Searching over the biaxial strain in the (001) plane for a target mean nearest-neighbour distance in GaInTe2 (I222)

The task is to find the biaxial strain in the (001) plane at which GaInTe2 (I222) has a mean nearest-neighbour distance of 2.9065 Å, allowing a deviation of 0.0007 Å. To do so, we perform calculations with MACE-MPA-0 in MACE. In the present case, a calculation can be run at -0.8, 0, +0.8 and +1.6 % only.

Our starting point is 0 %, which gives 2.9127 Å. Our result is too high, and we use what is known to decide the next step. As stretching a crystal usually moves its atoms apart, the appropriate setting is -0.8 %. With it we obtain 2.9062 Å. Since this value is close enough to the target of 2.9065 Å, the search is complete. It took two runs.